Screening of crystals of four elements for a chosen effective electron mass

Among 11 crystals of four elements, I searched for one whose effective electron mass is 1.27 mₑ to within 0.06 mₑ. Each candidate was calculated separately with r2SCAN in VASP. From earlier calculations I already have the band gap for every candidate, as shown in the following table.

| candidate | structure | band gap (eV) |
|---|---|---|
| Al5Ga3Sb4As4 | Pm | 0.4 |
| NaTi2BiO6 | R3 | 3.0 |
| NaY2FeO6 | R-3 | 1.3 |
| TiGeSn2O8 | Cmm2 | 2.4 |
| AlGaIn3As5 | R3m | 0.3 |
| BaCaTi2O6 | Amm2 | 2.5 |
| Al6As3P2N | Cm | 0.7 |
| KNb2CuO6 | R32 | 0.4 |
| HfSi2PbO8 | Imm2 | 2.0 |
| Si3SnSe7S | P1 | 2.3 |
| Zn2Hg2Se3S | Pm | 0.4 |

Among crystals of four elements, earlier results indicate that a larger band gap usually comes with a larger effective electron mass. This tells me which candidate to try.

I started with Al5Ga3Sb4As4 and obtained 0.09 mₑ. Since the value falls short of the target, I took Si3SnSe7S, whose band gap is larger at 2.3 eV. The result was 1.26 mₑ. This is the crystal the search was meant to find, and no further candidates need checking.